Exercise: a search through crystals that contain oxygen for a chosen effective electron mass

Here we search for an effective electron mass of 0.77 mₑ, within 0.02 mₑ, among 11 crystals that contain oxygen. Candidates are calculated one at a time with rev-vdW-DF2 in Quantum ESPRESSO. The table below lists the band gap for each candidate, taken from earlier calculations.

\begin{tabular}{lrr}
\hline
candidate & structure & band gap (eV) \\
\hline
ScTaPb2O6 & Pmm2 & 2.547 \\
Pb3P2O8 & R-3m & 3.291 \\
NbSn2SbO6 & Amm2 & 1.253 \\
SnPbO3 & P4mm & 1.036 \\
CO2 & Pnma & 6.445 \\
PdO2 & CdI2 type & 0.849 \\
Mg2ZnSn3O6 & Pm & 1.412 \\
Sn5PbO6 & P4mm & 0.338 \\
GeSnO2 & Pmc2\_1 & 0.764 \\
Ge2O3 & Cmcm & 2.300 \\
MgPb3O4 & I4mm & 2.152 \\
\hline
\end{tabular}

To choose the next candidate, we use a trend seen in earlier results for crystals that contain oxygen: those with a larger band gap mostly have a larger effective electron mass.

For PdO2, our first candidate, the calculation gives 0.72 mₑ. Too low. Next is Mg2ZnSn3O6, whose band gap is larger, at 1.412 eV. Its result is 0.56 mₑ. The result for Mg2ZnSn3O6 is further off, although the rule of thumb said otherwise. This shows that the band gap does not tell the whole story. We go on. We need a higher result, which points to a larger band gap. Pb3P2O8, with 3.291 eV, gives 0.56 mₑ. The value is too low, so we choose CO2, which has a larger band gap of 6.445 eV. The calculation gives 0.76 mₑ. The result is within the tolerance, and this crystal is the one the search was after.